Problem: at which biaxial strain in the (001) plane does the band gap of TiO2 (I4_1/amd) reach 2.093 eV, within 0.020 eV? We answer this with calculations using PBE in SIESTA. The calculations are limited to the settings -2.4, -1.2, 0, +1.2 and +2.4 %.

A first calculation at +1.2 % yields 1.979 eV. We are below the target. To find the direction, we make a second run at -1.2 %. It yields 2.202 eV. We draw a straight line through the last two results. It meets the target near 0.0 %. We run at 0 %, the closest setting, and get 2.082 eV. The value matches the target within the tolerance. The search is complete after three runs.